Which of 15 elemental crystals has an elastic constant C12 of 34.0 GPa, within 7.0 GPa? We calculate the elastic constant C12 for one candidate at a time, with CHGNet 0.3.0 in the chgnet package. Past calculations have worked out the mean nearest-neighbour distance for each of these crystals. The table below collects them.

```
candidate     mean nearest-neighbour distance (Å)
Pd (fcc)                                   2.7953
Nb (bcc)                                   2.8840
La (hcp)                                   3.7645
Cu (fcc)                                   2.5576
Ag (bcc)                                   2.8600
Zr (P6/mmm)                                2.9911
Al (fcc)                                   2.8590
Te (Pm-3m)                                 3.1933
Ru (hcp)                                   2.6698
C (diamond)                                1.5470
Si (I4/mmm)                                2.3697
Fe (bcc)                                   2.4657
Sn (diamond)                               2.8822
In (fcc)                                   3.3983
Se (Pm-3m)                                 2.7944
```

Earlier results give a useful hint, at least for elemental crystals. The mean nearest-neighbour distances and elastic constants C12 mostly move in opposite directions. So a candidate with a larger mean nearest-neighbour distance likely has a lower elastic constant C12. For Al, the first candidate, the elastic constant C12 is 46.6 GPa. Too high. Zr has a larger mean nearest-neighbour distance, namely 2.9911 Å, so it comes next. It gives 88.9 GPa. The result for Zr moved away from the target, against the rule of thumb. So the mean nearest-neighbour distance is not all that counts. The search goes on. To bring the value down, we need a larger mean nearest-neighbour distance. In has 3.3983 Å and gives 34.0 GPa. This crystal is the one that was sought, and the search stops.